Among 12 crystals that contain platinum, which has a density of 8.43 g/cm³? We accept a deviation of 0.20 g/cm³. The density comes from PBE+D3(BJ) calculations in VASP, one candidate at a time.

The candidates and their known mean atomic mass are as follows.

```
candidate   structure  mean atomic mass (u)
CdPtCl6          R-3m                 65.02
PtMoSe4         P-6m2                101.15
PtWS4            C2/m                 84.53
HfPtTe2S2          Pm                115.48
Ta2PtWSe8        P3m1                114.38
HfPtS4           P2/m                 83.64
HfPtTe2Se2         Pm                131.12
PtSnS4           P3m1                 73.67
Pt4TeSe6S          Pm                117.82
TaPtTe4          C2/m                147.74
TiPtS4           P3m1                 61.86
Pt2Te3           R-3m                154.59
```

A guide for crystals that contain platinum: when the mean atomic mass is higher, the density is mostly higher. Earlier results show this. The first calculation, for TaPtTe4, gives a density of 9.40 g/cm³. We need to come down, so we choose Pt4TeSe6S, whose mean atomic mass is lower, at 117.82 u. This gives 9.77 g/cm³. The rule of thumb failed for Pt4TeSe6S. Its result is further from the target, so mean atomic mass is not the whole story. The search continues. Since the value is too high, the next candidate has a lower mean atomic mass. That is PtMoSe4, with 101.15 u. Its result is 8.36 g/cm³. So this crystal is the one. The search took three runs.